## Band gap of AlGa3O6 (R3) as a function of biaxial strain in the (0001) plane

PBEsol calculations in GPAW locate the biaxial strain in the (0001) plane that gives AlGa3O6 (R3) a band gap of 2.68 eV, within 0.04 eV. A prior PBE relaxation fixes the structures used here. We can run calculations only at -1.5, 0, +1.5 and +3 %.

At 0 %, the first run yields 2.96 eV. With the value too high and only one run done, we test -1.5 % to find the direction. It returns 3.18 eV. A linear estimate from the last two results points to roughly +1.9 %, so the next run goes to +1.5 %, the closest available setting, and returns 2.69 eV. The result lies within the tolerance, which ends the search after three runs.